Candidates for a given electron affinity among films with (11-20) faces

The question addressed is which of 16 films with (11-20) faces has an electron affinity of 3.838 eV, within 0.090 eV. The electron affinity is calculated one candidate at a time with revPBE in SIESTA. The crystal structures had been relaxed with PBEsol before these calculations were made. Below, the candidates are listed together with their band gap, known from earlier calculations.

| candidate | crystal structure | film | band gap (eV) |
|---|---|---|---|
| Si5Sn(11-20) | P3m1 | 7.9 Å, H-capped | 1.3 |
| B2PN(11-20) | P3m1 | 7.2 Å | 1.0 |
| In2AsN(11-20) | P3m1 | 7.7 Å | 0.5 |
| AgInTe2(11-20) | R3m | 8.8 Å | 0.2 |
| MgSnAs2(11-20) | R3m | 8.6 Å | 0.7 |
| InCuO2(11-20) | R-3m | 5.0 Å | 0.4 |
| ScAlN2(11-20) | P3m1 | 5.0 Å | 1.9 |
| GaAlN2(11-20) | P3m1 | 4.7 Å | 1.7 |
| GaAl3N4(11-20) | P3m1 | 7.8 Å | 2.6 |
| Rb4PdPtC4(11-20) | P-3m1 | 10.7 Å | 1.2 |
| MnCdTe2(11-20) | P-3m1 | 4.1 Å | 0.7 |
| CaFeSO(11-20) | P6_3mc | 3.7 Å | 0.5 |
| ZrZnO3(11-20) | R3c | 7.9 Å | 3.5 |
| Tl3AsSe3(11-20) | R3m | 9.7 Å | 1.2 |
| MoSi3C4(11-20) | P3m1 | 4.6 Å | 0.2 |
| Si2Ge3Sn(11-20) | P3m1 | 6.1 Å, H-capped | 1.6 |

The selection is guided by a trend seen in earlier results for films with (11-20) faces: where the band gap is larger, the electron affinity is mostly smaller. A first calculation was made for ScAlN2(11-20), giving 2.062 eV. To bring the result up, a candidate with a smaller band gap is needed. The next calculation is for InCuO2(11-20), with a band gap of 0.4 eV, and gives 3.867 eV. This is the crystal that was looked for, and no further candidates are examined. In total, two runs were required.